We search 16 films that contain aluminium for a band gap of 0.45 eV, within 0.10 eV, calculating one candidate after another with PBE in VASP 6.6.1.

The table shows the mean nearest-neighbour distance of every candidate, taken from earlier calculations.

| candidate | crystal structure | film | mean nearest-neighbour distance (Å) |
|---|---|---|---|
| Al3In2(111) | – | 12 Å, In at the surface | 2.858 |
| AlCoCu(11-20) | P3m1 | 5.3 Å | 2.405 |
| Al2PN(11-20) | P3m1 | 3.5 Å | 1.918 |
| Li3Sc2AlAs3I3(10-10) | P31m | 6.0 Å | 2.617 |
| Al3Ga2InSb6(100) | C2 | 6.7 Å | 2.703 |
| Al4GaAs5(11-20) | R3m | 6.1 Å | 2.467 |
| AlCuNCl(11-20) | P3m1 | 6.5 Å | 1.958 |
| AlBPN(11-20) | P3m1 | 6.3 Å | 1.699 |
| ScAl2GaN4(110) | P4mm | 6.4 Å | 2.021 |
| TiNbAl6(010) | C2/m | 7.7 Å | 2.698 |
| LiAlO2(11-20) | R-3m | 4.2 Å | 1.865 |
| Al2CoNi(100) | I4/mmm | 4.1 Å | 2.470 |
| AlSb(10-10) | wurtzite | 11.4 Å | 2.666 |
| AlInSbAs(11-20) | R3m | 3.9 Å | 2.553 |
| AlIn2SbP2(010) | Imm2 | 10.7 Å | 2.547 |
| Al2CuAg2(001) | Immm | 20.4 Å | 2.668 |

The choice follows a trend seen for films that contain aluminium. Earlier results show that a larger mean nearest-neighbour distance mostly comes with a smaller band gap. First up is TiNbAl6(010), which gives 0.00 eV. Since that is too low, we choose AlIn2SbP2(010), with a smaller mean nearest-neighbour distance of 2.547 Å, and obtain 0.47 eV. That matches the target 0.45 eV within the tolerance, so this is the crystal we wanted.